I want to find which of 12 crystals that contain arsenic has a density of 6.862 g/cm³, within 0.100 g/cm³. I calculate the density for one candidate at a time with PBE+D3(BJ) in GPAW. The table below gives the mean atomic mass of each candidate, which I already had.

| candidate | mean atomic mass (u) |
|---|---|
| As4Te3S3 (P2/m) | 78 |
| Al4GaAs5 (Imm2) | 55 |
| HfAsI (P3m1) | 127 |
| NbAsTe2Se2 (P-6m2) | 97 |
| MnCdAsCl (P-6m2) | 69 |
| Nb2AsPS6 (Cm) | 48 |
| AsHO3 (R-3) | 25 |
| Ga3SbAs2 (P3m1) | 80 |
| MoAsF (P-6m2) | 63 |
| AlB3AsN3 (P3m1) | 22 |
| TaAsCl (P6_3mc) | 97 |
| CdSiAs2 (I-42d) | 73 |

Previous results for crystals that contain arsenic link a higher mean atomic mass with a higher density in most cases, and I choose the next candidate with that in mind.

First run: Ga3SbAs2, with a density of 5.318 g/cm³. Too low. I moved to NbAsTe2Se2, whose mean atomic mass is higher (97 u), and got 6.837 g/cm³. The result for NbAsTe2Se2, 6.837 g/cm³, is close enough to 6.862 g/cm³. That took two runs.